The question here is which of 10 crystals that contain tin has a band gap of 0.4 eV, within 0.1 eV. We calculate the band gap one candidate at a time with HSEsol in VASP. Before any of this, the structures had already been relaxed with r2SCAN.

To guide the choice we have the mean atomic mass for all candidates, as listed here.

```
candidate     structure  mean atomic mass (u)
HfGeSn4N8            Pm                    60
Si3Sn              P3m1                    51
Si12Ge3Sn           R3m                    42
In2SnTe4          I-4m2                   123
Y4HfTi2SnO14       C2/m                    44
CaSn2Sb2          P-3m1                   104
Sr2TiSnO6        P4/mmm                    44
GeSnO4           P2_1/c                    43
Sn4TeSe2S          Pmmm                    99
SiSn2N4          spinel                    46
```

Earlier results for crystals that contain tin show that those with a higher mean atomic mass mostly have a smaller band gap, and we use this to guide the choice. We start with GeSnO4, and its band gap comes out as 2.9 eV. Too high. Sn4TeSe2S, whose mean atomic mass is 99 u, is higher in mean atomic mass and gives 0.0 eV. As the result falls short of the target, Si3Sn, with a lower mean atomic mass of 51 u, is calculated next and gives 0.4 eV. So this crystal is the one we wanted, and we are done.